## Exercise: the number of layers that gives MoSe2 (P6_3/mmc) a chosen band gap

Exercise: at which number of layers does the band gap of MoSe2 (P6_3/mmc) reach 1.091 eV, within 0.040 eV? Calculations with LDA in GPAW answer this. All crystal structures had first been relaxed with PBE+D3(BJ). Runs are possible only at 1, 2, 3 and 4 layers.

Start at 4 layers: the result is 0.825 eV.

Since the first run sat at the end of the range and came out too low, the search can move in one direction only. Step: 2 layers, giving 1.068 eV.

Close enough to 1.091 eV, within the tolerance. Done.